### Search over biaxial strain in the (001) plane for a set volume per atom of ThO2 (fluorite)

Aim: find the biaxial strain in the (001) plane at which ThO2 (fluorite) has a volume per atom of 15.21 Å³ (tolerance 0.04 Å³). Method: SevenNet-l3i5, run in SevenNet 0.13.0. We are restricted to -2, -1, 0, +1 and +2 %. Any other setting cannot be run.

Starting at +1 % gives 15.00 Å³. The result is too low, and stretching a crystal usually gives it more volume. Moved to +2 % accordingly, which gives 15.21 Å³. This is close enough to 15.21 Å³, so the search ends here, after two runs.